We search for the share of Ge replaced by C that sets the volume per atom of SiGe2Pb (P-4m2) to 19.4 Å³ within 0.6 Å³. Each run uses MACE-MPA-0 in MACE 0.3.16. Calculations are available only at 0, 25, 50, 75 and 100 %.

We begin with 25 %, which gives 22.7 Å³.
The first value is too high. To learn which way to move, we run at 0 %. This gives 26.2 Å³.
Fitting a straight line to the last two points gives roughly 49 %. The nearest setting we can use is 50 %. It returns 19.2 Å³.
This agrees with the target within the tolerance, and the search ends.